To find which of 12 crystals that contain lanthanum has a mean nearest-neighbour distance of 2.11 Å within 0.03 Å, I calculated the candidates one by one using VASP at the PBEsol level. For all candidates the mean atomic mass is known beforehand, as shown here.

```
candidate          mean atomic mass (u)
LaAl2BiO6 (P-3m1)                 49.78
LaMgNi4 (F-43m)                   66.33
KLaNbBiO6 (F-43m)                 57.59
LiLaF4 (P-6m2)                    36.97
LaSc2AlO6 (R32)                   35.18
La2Zr2O7 (Cmc2_1)                 52.02
KLaNb2O6 (P4/mmm)                 45.98
LaIr3Pb2 (P6/mmm)                188.33
La3AlC (Pm-3m)                    91.14
KLaTi2O6 (Fm-3m)                  36.97
LaEuP2O8 (I-4m2)                  40.07
LaY3O6 (R3)                       50.16
```

In earlier results for crystals that contain lanthanum, those with a higher mean atomic mass mostly had a larger mean nearest-neighbour distance. I relied on this when choosing the next candidate.

I began with LaMgNi4, which gave 2.61 Å. This is too high, so I turned to a crystal with a lower mean atomic mass: LaSc2AlO6, whose mean atomic mass is 35.18 u. It gave 1.95 Å. From the last two results, a linear estimate pointed to a mean atomic mass of about 42.73 u. Among the remaining candidates, LaEuP2O8 was closest, with 40.07 u, and its result was 1.69 Å. Against expectation, LaEuP2O8 moved the value away from the target, and the mean atomic mass is therefore not the whole story. To bring the value up, I chose KLaNbBiO6, whose mean atomic mass is higher at 57.59 u. Its result was 2.20 Å. I estimated the required mean atomic mass at about 54.50 u with a straight line through the last two points. La2Zr2O7, at 52.02 u, was the closest match left and gave 2.12 Å. Its value matches the target of 2.11 Å within the tolerance, so this is the crystal I was looking for.